**Among films with (100) faces that contain oxygen, a crystal with the right ionisation energy**

One of 13 films with (100) faces that contain oxygen is wanted with an ionisation energy of 7.7 eV, within 0.1 eV. Candidates are calculated one at a time with HSEsol, using the unnamed code. Before these calculations, the crystal structures had been relaxed with a different method, PBEsol.

What earlier calculations tell us about the band gap of the candidates is summarised in this table.

| candidate | crystal structure | film | band gap (eV) |
|---|---|---|---|
| Hf2Ti2SeO7(100) | – | 12 Å, Se at the surface | 2.264 |
| SiGeN2O(100) | P2_1 | 9.6 Å | 4.354 |
| MgZn3O4(100) | – | 11 Å, Mg at the surface | 2.970 |
| HfTiO4(100) | – | 12 Å, O at the surface | 5.202 |
| Ba6Sn3Pb3Se4O14(100) | – | 9 Å, Se at the surface | 0.627 |
| Ba6Sn3Pb3S4O14(100) | – | 9 Å, S at the surface | 1.003 |
| HgSO4(100) | Pmn2_1 | 6.6 Å | 3.401 |
| TiO2(100) | P2_1/c | 4.7 Å | 3.867 |
| Zn3CdO4(100) | – | 11 Å, Cd at the surface | 2.119 |
| Ba2SnPbO6(100) | – | 9 Å, O at the surface | 1.704 |
| BaScIO2(100) | Cmcm | 6.0 Å | 3.356 |
| ZnO(100) | – | 11 Å, Zn at the surface | 2.583 |
| SnSiO4(100) | I-4 | 10.5 Å | 4.292 |

In earlier calculations on films with (100) faces that contain oxygen, a larger band gap has mostly been accompanied by a higher ionisation energy, which gives the search a sensible direction.

The calculation begins with MgZn3O4(100) and returns 6.4 eV. Since the value is below the target, the search moves to a crystal with a larger band gap, namely SiGeN2O(100) (4.354 eV), which gives 7.7 eV. With that, the target of 7.7 eV is met within the tolerance, and the search has found its crystal after two runs.